### Identification of a crystal with a given maximum zone-centre phonon frequency without LO shift among crystals of space group P-3m1 that contain oxygen

The question addressed was which of 12 crystals of space group P-3m1 that contain oxygen attains a maximum zone-centre phonon frequency without LO shift of 411 cm⁻¹, within 6 cm⁻¹. The maximum zone-centre phonon frequency without LO shift was calculated successively for single candidates, using SevenNet-l3i5+D3(BJ) with SevenNet 0.13.0.

For all candidates, the mean atomic mass was known beforehand. The values are given below.

| candidate | mean atomic mass (u) |
|---|---|
| GaInCu2O4 | 47.0 |
| ZnAl2SnO6 | 33.4 |
| LaScAl2O6 | 33.4 |
| YGa2InO6 | 43.9 |
| ScGaCu2O4 | 38.2 |
| Mg2GeO4 | 26.5 |
| ScInCu2O4 | 43.9 |
| ScAlCu2O4 | 32.9 |
| YScAl2O6 | 28.4 |
| LuScAl2O6 | 37.0 |
| Gd2SeO2 | 85.1 |
| ScAl2GaO6 | 26.5 |

Since, for crystals of space group P-3m1 that contain oxygen, a higher mean atomic mass has mostly been accompanied by a lower maximum zone-centre phonon frequency without LO shift in earlier results, candidates are chosen with this in view.

LaScAl2O6 was calculated first, yielding a maximum zone-centre phonon frequency without LO shift of 796 cm⁻¹.

Since the last result was too high, a candidate with a higher mean atomic mass was taken. For Gd2SeO2 (85.1 u), 412 cm⁻¹ was obtained.

This crystal is therefore the one that was sought, and the search is ended.